Which of 12 crystals of three elements has an effective hole mass of 0.74 mₑ, within 0.04 mₑ? The effective hole mass is calculated with rVV10 in the unnamed code, one candidate at a time. Earlier calculations have already determined the minimum direct gap of each candidate. These values are listed here.

```
candidate	structure	minimum direct gap (eV)
SiBiTe3	R-3	0.447
ZnPb2F6	I4/mmm	4.026
ScSiTe3	P-31m	0.882
AlB5P6	P-62m	0.684
CdSn5S6	Pm	0.820
Ga3InS4	P3m1	0.788
GeSnO2	Cmc2_1	2.130
B6AsN5	R32	1.650
GaSBr	Pmmn	1.364
Nb2Sn3S10	C2/m	0.511
Hf3TiS8	P-3m1	0.440
H8Se3C16	P2_12_12_1	2.584
```

The choice is guided by a trend seen in earlier results for crystals of three elements: where the minimum direct gap is larger, the effective hole mass is mostly larger.

We start with H8Se3C16, which gives 3.52 mₑ.

This is too high, so a crystal with a smaller minimum direct gap is taken next: SiBiTe3, with 0.447 eV. It gives 0.25 mₑ.

A linear estimate places the target near a minimum direct gap of 0.767 eV. The next candidate is Ga3InS4 (0.788 eV), the closest of those remaining, with a result of 0.28 mₑ.

The last value is too low. Choosing a larger minimum direct gap leads to GaSBr, with a minimum direct gap of 1.364 eV, which gives 0.72 mₑ.

Its result lies within the tolerance, so this is the crystal that was looked for.